**Target mean nearest-neighbour distance of Si5GeN8 (Pm): scan over biaxial strain in the (001) plane**

This search looked for the biaxial strain in the (001) plane at which Si5GeN8 (Pm) had a mean nearest-neighbour distance of 1.747 Å, within 0.001 Å. All runs used SevenNet-l3i5+D3(BJ) in SevenNet 0.13.0. The available settings were -1.5, -0.75, 0, +0.75 and +1.5 %, and no runs were made at other values.

The first run, at 0 %, gave 1.741 Å.

The next setting followed from physics: stretching a crystal usually moves its atoms apart. As the value was too low, we ran +1.5 %, which gave 1.747 Å.

That result was close enough to 1.747 Å, so the search stopped after two runs.